This search looks for the biaxial strain in the (0001) plane at which the minimum direct gap of MnSbS3 (R-3) equals 0.581 eV, with a tolerance of 0.004 eV. The calculations are done with rVV10 in VASP 6.6.1. Only the settings -2.4, -1.6, -0.8 and 0 % can be computed.

A first calculation at 0 % yields 0.551 eV. A value too low at the extreme setting leaves settings on one side only. Of these, −1.6 % comes next. Its result is 0.613 eV. The last two runs, joined by a straight line, meet the target near −0.77 %. Of the available settings, −0.8 % is closest. It gives 0.584 eV. This is within the tolerance, and the search ends.